Our goal is a density of 4.282 g/cm³ for Al4Ni (C2/m), within 0.020 g/cm³, and the setting we can change is the pressure. We find it by running EAM calculations in LAMMPS 22 Jul 2025. The settings available to us are limited to 0, 5, 10 and 15 GPa, so the search has to stay within these values.

The first run, at 0 GPa, gives 3.836 g/cm³.

At this point the result is too low. Here a basic fact helps us: pressure raises the density. Following it, we choose 10 GPa for the next run and obtain 4.138 g/cm³.

The last two runs define a straight line, and that line reaches the target near 14.8 GPa. The closest setting on offer is 15 GPa. It gives 4.284 g/cm³.

This is within the tolerance, so we stop. In total the search needed three runs.